Which of 14 crystals that contain scandium has an effective hole mass of 1.45 mₑ, within 0.06 mₑ? We calculate the effective hole mass with LDA in CP2K, one candidate at a time. For the structure relaxation, r2SCAN was used, which is not the method behind the values shown here.

The band gap of each candidate is known from earlier calculations and is listed below.

| candidate | structure | band gap (eV) |
|---|---|---|
| YSc2GaN4 | Cmmm | 0.395 |
| YScInN3 | I4mm | 0.537 |
| Sc4InN5 | R-3m | 0.364 |
| Sc3Al2N5 | C2/m | 0.358 |
| Sc5B2N7 | R3m | 1.733 |
| ScInO3 | R-3 | 3.110 |
| YSc2InN4 | Cmmm | 0.663 |
| Sc5InN6 | P-6m2 | 1.008 |
| ScAlO3 | R3c | 4.566 |
| Sc5Al3N8 | P3m1 | 1.297 |
| Sc4AlIn3N8 | Pm | 1.014 |
| Sc5GaN6 | C2/m | 0.351 |
| Sc2AlN3 | Immm | 0.345 |
| Sc4InN5 | Immm | 0.496 |

Among crystals that contain scandium, earlier results suggest that the effective hole mass is mostly larger when the band gap is larger. The search makes use of this trend.

The search starts with Sc3Al2N5, which gives 0.42 mₑ. The value lies below the target. We therefore choose a crystal with a larger band gap, namely Sc5Al3N8 (1.297 eV), which gives 0.44 mₑ. The value falls short of the target, so we go to a larger band gap. For Sc5B2N7 (band gap 1.733 eV), the result is 4.60 mₑ. After three runs, the search ends without a match. From the results so far and the rule that guided the search, the crystal we are looking for should have a band gap between 1.297 eV and 1.733 eV. However, none of the untried candidates falls in that range. The closest result was that of Sc5Al3N8, at 0.44 mₑ.